Among 8 films that contain oxygen, one with an ionisation energy of 5.1 eV is sought, within 0.1 eV. The ionisation energy comes from PBE runs in GPAW, one candidate after the other.

From earlier calculations, the mean nearest-neighbour distance is known for every candidate:

| candidate | crystal structure | film | mean nearest-neighbour distance (Å) |
|---|---|---|---|
| Ge2N2O(010) | Cmc2_1 | 8.8 Å | 1.7989 |
| Ba2LaTaO6(010) | C2/m | 12.3 Å | 2.1738 |
| AlPO4(001) | P2_1 | 9.0 Å | 1.5780 |
| GeO2(001) | rutile | 10.2 Å | 1.8673 |
| MgGeO3(001) | C2/c | 10.3 Å | 1.8178 |
| HfO2(001) | I4_1/amd | 5.3 Å | 2.0716 |
| CeO2(001) | I4_1/amd | 5.9 Å | 2.2241 |
| ZnWO4(001) | P2/c | 5.0 Å | 1.8078 |

In earlier results for films that contain oxygen, mean nearest-neighbour distance and ionisation energy mostly move in opposite directions. A candidate with a larger mean nearest-neighbour distance is therefore expected to have a lower ionisation energy.

For ZnWO4(001), the first candidate, the ionisation energy comes out as 7.8 eV.

The last result is too high. A larger mean nearest-neighbour distance points to CeO2(001) (2.2241 Å), which gives 4.8 eV.

Linear estimate: a mean nearest-neighbour distance of about 2.1825 Å. Nearest remaining candidate: Ba2LaTaO6(010), at 2.1738 Å. Result: 4.9 eV.

A linear estimate from the last two results gives a mean nearest-neighbour distance of about 2.0732 Å. The closest remaining candidate is HfO2(001), with 2.0716 Å. It gives 5.9 eV.

The search stops here. Judging by the results and the rule that guided the search, a crystal with 5.1 eV should have a mean nearest-neighbour distance from 2.0716 Å to 2.1738 Å. No candidate still untried has a mean nearest-neighbour distance in that window. The closest was Ba2LaTaO6(010), with 4.9 eV.